## Determination of the strain along [100] under uniaxial stress at which MgZnCdO3 (Imm2) attains a target minimum direct gap

To locate the strain along [100] under uniaxial stress giving a minimum direct gap of 0.73 eV (within 0.01 eV) for MgZnCdO3 (Imm2), a series of WC calculations was run in FLEUR MaX-R8.1. All crystal structures had been relaxed with PBE before these calculations. The grid of settings comprised -3, -1.5, 0, +1.5 and +3 % only.

The search began at -1.5 %, where the value was 0.65 eV. The result fell short of the target. With only one point available, the direction of change was unknown, and a further run at 0 % gave 0.68 eV. From the last two points, a linear estimate put the target at roughly +2.5 %. The closest setting, +3 %, was used next and gave 0.73 eV. The value was within the tolerance, and the search was complete after three runs.